### Finding the pressure that gives Si7Ge3C4 (R3m) the wanted density

Using rev-vdW-DF2 in VASP, we look for the pressure at which the density of Si7Ge3C4 (R3m) equals 3.936 g/cm³ to within 0.010 g/cm³. Keep in mind that calculations are available only at 0, 1.5, 3 and 6 GPa, so the answer has to be one of these settings.

The calculation at 0 GPa comes out at 3.816 g/cm³. So far the result is too low. Recall that pressure raises the density. Following that, we try 1.5 GPa next and obtain 3.876 g/cm³. Drawing a straight line through the last two results, we expect the target at about 3.0 GPa. The nearest setting we can use is 3 GPa, and it gives 3.932 g/cm³. With 3.932 g/cm³ at 3 GPa, we are within the tolerance, so the search ends here.